### Finding the biaxial strain in the (001) plane that gives Zr6TiGeO16 (C2) a chosen volume per atom

Using SevenNet-l3i5+D3(BJ) in SevenNet, I searched for the biaxial strain in the (001) plane at which Zr6TiGeO16 (C2) has a volume per atom of 11.105 Å³, with a tolerance of 0.010 Å³. In practice, runs were possible at the following settings and no others: -3.6, -2.4, -1.2 and 0 %.

I started at 0 %, which gives 11.222 Å³. It is known that stretching a crystal usually gives it more volume. As the result up to this point was too high, this pointed towards -1.2 %, which gave 11.183 Å³.

A linear estimate based on the last two runs gives about -3.6 %. The nearest available setting is -3.6 %, and there the result is 11.005 Å³. A linear estimate from the last two runs puts the target at roughly -2.3 %, so the next run was at -2.4 %, the closest setting available. It gives 11.104 Å³. This is close enough to 11.105 Å³ to meet the tolerance, and so the search ended.